Volume per atom of MgZn2CdSe4 (Pm) as a function of biaxial strain in the (001) plane

The aim is to find the biaxial strain in the (001) plane for which MgZn2CdSe4 (Pm) has a volume per atom of 26.380 Å³, to within 0.030 Å³. Calculations with PBE, carried out in VASP, serve this purpose. Only the settings -0.8, 0, +0.8 and +1.6 % are accessible to calculation.

The starting point is 0 %, which gives 25.931 Å³. The result so far is too low. The relation that stretching a crystal usually gives it more volume determines the side on which the search continues, and the calculation at +1.6 % yields 26.382 Å³. The target is thereby reached within the tolerance, and the search closes after two runs.